The mean nearest-neighbour distance of Mg2NiAu (P4/mmm) should come to 2.780 Å (tolerance 0.001 Å). The biaxial strain in the (110) plane is varied, and each setting is calculated with revPBE in SIESTA. We can set up runs at -1, -0.5, 0, +0.5 and +1 % and at no other setting.

At +1 % the result is 2.791 Å. So far the value is too high. Known from physics: stretching a crystal usually moves its atoms apart. Next run uses +0.5 % and gives 2.788 Å.

The last two runs, joined by a straight line, put the target near -0.83 %. Next is -1 %, the nearest available, with 2.780 Å. Target reached, and the search ends after three runs.